### Screening crystals of space group I-42m that contain selenium for a given transverse speed of sound

Here we search 9 crystals of space group I-42m that contain selenium for a transverse speed of sound of 2.13 km/s, allowing 0.02 km/s. The calculations use PBEsol in the unnamed code and treat one candidate at a time.

For every candidate the mean atomic mass is known in advance, as listed below.

\begin{tabular}{lr}
\hline
candidate & mean atomic mass (u) \\
\hline
Cu2AgPSe4 & 72.7 \\
MgCu2SiSe4 & 61.9 \\
Mg2GaAgSe4 & 67.8 \\
Zn2AlAgSe4 & 72.7 \\
InCd2AgSe4 & 95.4 \\
Mg2GaCuSe4 & 62.2 \\
Cu2AgAsSe4 & 78.2 \\
MgCd2HgSe4 & 95.7 \\
Cu2AgSbSe4 & 84.1 \\
\hline
\end{tabular}

To choose among the candidates, we use a trend seen in earlier results for crystals of space group I-42m that contain selenium: those with a higher mean atomic mass mostly show a lower transverse speed of sound.

Our starting candidate is MgCu2SiSe4. Its transverse speed of sound turns out to be 2.25 km/s. This is too high, so we turn to a crystal with a higher mean atomic mass: Mg2GaAgSe4, whose mean atomic mass is 67.8 u. It gives 1.90 km/s. From a linear estimate based on the last two runs, the target should lie at a mean atomic mass near 63.9 u. The closest candidate left is Mg2GaCuSe4, with 62.2 u. Its result is 2.13 km/s. With this, the target of 2.13 km/s is met, and the search among the crystals ends.